**Lattice parameter a of Si3Ge (Fmm2) as a function of share of Si replaced by P**

The aim is to find the share of Si replaced by P at which Si3Ge (Fmm2) has a lattice parameter a of 3.877 Å within 0.002 Å, using PET-OMat-S calculations in UPET 0.3.1. Runs are available only at 0, 4.17, 8.33 and 16.67 %.

We begin at 16.67 % and obtain 3.855 Å.

The first result, obtained at the outermost setting, is under the target. All remaining settings therefore lie in one direction, and the next run, with 8.33 %, gives 3.878 Å. The value falls inside the tolerance, and the search ends here.